# Determination of the biaxial strain in the (001) plane at which Pt5Mo (Cm) attains a target mean nearest-neighbour distance

The aim was to find the biaxial strain in the (001) plane for which the mean nearest-neighbour distance of Pt5Mo (Cm) equals 2.668 Å to within 0.001 Å. To this end, LDA calculations were run with GPAW. No runs can be carried out except at 0, +1, +2 and +3 %.

The first run, at 0 %, gave 2.696 Å. A value above the target was obtained in the first run, which used a setting at one end of the range. The search is therefore continued on the one remaining side, with +1 %. The result is 2.686 Å. Drawing a straight line through the last two points yields about +2.8 % for the target. The next run was therefore performed at +3 %, giving 2.668 Å. This lies within the tolerance, and the search is ended.